## Finding the strain along [111] under uniaxial stress that gives AlP (zinc blende) the right minimum direct gap

This search looks for the strain along [111] under uniaxial stress that brings the minimum direct gap of AlP (zinc blende) to 8.540 eV, to within 0.030 eV, using LC-ωPBE in the unnamed plane-wave code. All values refer to crystal structures that were relaxed beforehand with r2SCAN. Because runs can only be performed at 0, +1.2, +2.4 and +3.6 %, the question comes down to choosing among these settings.

The search begins at 0 %, where the result is 9.056 eV.

The search began at the edge of the range, where the result turned out too high. That narrowed the options to settings on one side only, and the following run, with +2.4 %, gives 8.740 eV.

On a linear estimate, the target lies at about +3.9 %. The nearest setting that can be used is +3.6 %, and it gives 8.525 eV.

That is within the tolerance, so the search ends there, after three runs.

Taken together, the calculations described so far appear in the following table in the order in which they were run.

```
strain (%),minimum direct gap (eV)
0,9.056
2.4,8.740
3.6,8.525
```